## Setting the pressure to hit a target lattice parameter a for SnPb2Se3 (I4/mmm)

I looked for the pressure at which SnPb2Se3 (I4/mmm) has a lattice parameter a of 4.2465 Å, within 0.0050 Å. The runs used PBE in GPAW. We can only run it at 0, 1, 2 and 4 GPa.

The starting point was 2 GPa, which gave 4.2963 Å. The value is too high. From physics, pressure usually shortens the lattice parameters. So the next run uses 4 GPa. The result is 4.2487 Å. This lies within the tolerance of the target. The search took two runs.